**Progress on finding a wanted formation energy among crystals of space group Imm2**

Among 12 crystals of space group Imm2, we look for a formation energy of −2.797 eV/atom within 0.100 eV/atom, running SevenNet-l3i5 calculations in SevenNet 0.13.0 for one candidate at a time.

The following table collects the volume per atom of the candidates from earlier calculations.

| candidate | volume per atom (Å³) |
|---|---|
| HfTiSi2O8 | 9.869 |
| ZrHfCrN3 | 11.050 |
| HfSi2SnO8 | 10.359 |
| Zn2SnO3 | 14.581 |
| GeBi2Te2S2 | 33.729 |
| Si2Ge2PbC | 20.520 |
| In3SbAs2 | 31.790 |
| ZnCdHgS3 | 24.356 |
| Mg5TeSe2S2 | 26.541 |
| KAlRu2O6 | 11.326 |
| NiRu5Si3Ge3 | 13.182 |
| Hf2TiSiO8 | 10.984 |

The search relies on earlier results for crystals of space group Imm2, in which a larger volume per atom mostly comes with a higher formation energy.

The search begins with Mg5TeSe2S2. Its formation energy is −1.224 eV/atom.

We are above the target and move to a smaller volume per atom: Zn2SnO3, at 14.581 Å³, yields −1.218 eV/atom.

This time the rule of thumb fails: Zn2SnO3 moves the result away from the target. We keep in mind that volume per atom is not all that counts and go on. We are above the target and move to a smaller volume per atom: HfTiSi2O8, at 9.869 Å³, yields −2.818 eV/atom.

This crystal meets the criterion, and the search closes.